TaMo (Cmmm): which biaxial strain in the (001) plane gives a volume per atom of 16.75 Å³, to within 0.02 Å³? Calculations with PBE in GPAW 26.7.0 should answer this. Calculations are limited to the settings -0.8, 0, +0.8 and +1.6 %.

First run at 0 %: 16.88 Å³.

−0.8 % next, because the value is too high and stretching a crystal usually gives it more volume. Result: 16.75 Å³.

That meets the target of 16.75 Å³ within tolerance. No further runs needed.